This search looks for a minimum direct gap of 5.0 eV, within 0.1 eV, among 13 crystals that contain phosphorus, calculating one candidate at a time with r2SCAN in the unnamed code. The crystal structures were relaxed beforehand with PBEsol. The mean atomic mass is already known for every candidate:

| candidate | mean atomic mass (u) |
|---|---|
| LiAsP3HO10 (C2) | 21 |
| Ga2InAsP2 (Imm2) | 65 |
| Ga2In2AsP3 (Cm) | 67 |
| Li3PS4 (I-42m) | 23 |
| In2TlP3 (P3m1) | 88 |
| Al2GaInP4 (R3m) | 45 |
| AlGa4P5 (R3m) | 46 |
| Ga6PN5 (P31m) | 43 |
| AlGa3P2N2 (Cm) | 41 |
| Cu4SnP10 (R3m) | 46 |
| LiTaP3HO10 (C2) | 28 |
| Al2In4Sb3P3 (Cm) | 81 |
| CaCdGeP2 (P6_3mc) | 57 |

Among crystals that contain phosphorus, earlier results link a higher mean atomic mass to a smaller minimum direct gap in most cases. The search uses this.

The first candidate is Ga2InAsP2, with a minimum direct gap of 1.2 eV. Since the result lies below the target, LiAsP3HO10 comes next, with a lower mean atomic mass of 21 u. Its value is 5.0 eV. This crystal fits the target, and no further candidates are needed.